Out of 11 crystals that contain lead, which one has a mean nearest-neighbour distance of 1.95 Å within 0.04 Å? Candidates are calculated one at a time with PBE in CP2K to answer this. Below are the candidates together with their mean atomic mass, which is known already.

| candidate | structure | mean atomic mass (u) |
|---|---|---|
| Ge3Pb | P-6m2 | 106 |
| CsPbI3 | cubic perovskite | 144 |
| ZnPbSbP | Pmm2 | 106 |
| Hf3Fe3Ge2Pb | P-62m | 117 |
| Si2PbC3 | P3m1 | 50 |
| TiTaPb2O6 | Pmm2 | 74 |
| ZnPbS2 | R-3m | 84 |
| Pb2SeS | Pmn2_1 | 131 |
| CaPbPI | Pmm2 | 101 |
| PbBIF4 | F-43m | 60 |
| Ni3PtSi2Pb2 | Pm | 105 |

Earlier results for crystals that contain lead show that those with a higher mean atomic mass mostly have a larger mean nearest-neighbour distance, which helps guide the choice of the next candidate.

ZnPbSbP was calculated first and gives a mean nearest-neighbour distance of 2.57 Å.

As the result lies above the target, the search continues with TiTaPb2O6, where the mean atomic mass is lower at 74 u, and obtains 2.15 Å.

A linear estimate from the last two results points to a mean atomic mass of roughly 59 u. The nearest remaining crystal is PbBIF4 (60 u), and its result is 1.97 Å.

That matches the target of 1.95 Å, and the search ends after three runs.